Which of 12 crystals of four elements has a band gap of 2.775 eV, within 0.200 eV? Calculations in Quantum ESPRESSO with HSE06 answer this, one candidate after another. Before these calculations, the structures were relaxed with another method. That method was PBE. We know the mean atomic mass of each candidate in advance. The table shows these values.

```
candidate           mean atomic mass (u)
LaYAl2O6 (R32)                        38
LaScAl2O6 (R32)                       33
CaZnCdS3 (P3m1)                       52
Ba2ZrTiO6 (P4/mmm)                    51
Na2YAuCl6 (Fm-3m)                     54
ScAlBr4Cl2 (P-1)                      58
Cs2Na2SiO4 (P-1)                      45
K2MgZnF6 (Fm-3m)                      28
La3AgSiS7 (P6_3)                      65
CsLuS2O8 (C2/m)                       42
Ba2HfTiO6 (P4mm)                      60
Sr2ScTaO6 (Pmm2)                      50
```

Within crystals of four elements, crystals with a higher mean atomic mass mostly show a smaller band gap. This comes from earlier results. It guides which candidate we try.

The first crystal tried is Ba2ZrTiO6. The result is 3.658 eV.

The result is too high. The search moves to a higher mean atomic mass. The next candidate is ScAlBr4Cl2, at 58 u. It yields 3.288 eV.

The value lies above the target. So the next candidate should have a higher mean atomic mass. We take Ba2HfTiO6, whose mean atomic mass is 60 u. The result is 3.856 eV.

Ba2HfTiO6 did not bring the value closer to the target. The rule of thumb fails in this case. So the mean atomic mass does not settle everything. We go on with the search. Since the result is too high, the next candidate has a higher mean atomic mass. It is La3AgSiS7, whose mean atomic mass is 65 u. The calculation gives 2.951 eV.

This crystal meets the target within the tolerance. No further candidates are needed.